Which of 12 crystals that contain niobium has a volume per atom of 13.8 Å³, within 0.2 Å³? Candidates were calculated one at a time with MACE-MPA-0 in MACE 0.3.16. The table below lists the known mean atomic mass of each candidate.

| candidate | structure | mean atomic mass (u) |
|---|---|---|
| KNbO3 | cubic perovskite | 36.00 |
| NbAlW | P-6m2 | 101.24 |
| Na2TaNbO6 | R-3 | 41.58 |
| Nb3Au | Pm-3n | 118.92 |
| Rb2TaNbO6 | P4/mmm | 54.08 |
| LaTiTaNbO8 | P2 | 49.05 |
| NbIr | P4/mmm | 142.56 |
| NbO4 | P4/mcc | 31.38 |
| LuScNb2O8 | I-4m2 | 44.48 |
| Zr2NbMo3N6 | P3m1 | 53.94 |
| Ba4NbInO8 | C2/m | 63.22 |
| HfTaNbSi6 | P2 | 68.98 |

Earlier results for crystals that contain niobium showed that those with a higher mean atomic mass mostly had a larger volume per atom. This guided the choice of candidates. The first candidate was NbAlW, with a volume per atom of 16.6 Å³. This was too high, so a crystal with a lower mean atomic mass came next: Rb2TaNbO6, whose mean atomic mass was 54.08 u. It gave 13.7 Å³. This one fell within the tolerance and was taken as the result of the search for 13.8 Å³.